For CdO (rock salt), the share of Cd replaced by Zn is varied until the lattice parameter a is 4.27 Å within 0.02 Å. Each run is a PBEsol calculation in Quantum ESPRESSO. Calculations are available at 0, 25, 50, 75 and 100 % and at no other settings.

Starting at 25 %: 4.62 Å. Too high. With one point the direction is unknown, so the next run is at 0 %, giving 4.70 Å. The last step went the wrong way, so the next run is at 50 %, on the other side. It gives 4.52 Å. The last step went the right way but not far enough, so the next run is at 75 %, further on. It gives 4.41 Å. Right direction, but too short a step. Going further, to 100 %, gives 4.27 Å. Target reached within the tolerance after five runs, so no further runs are needed.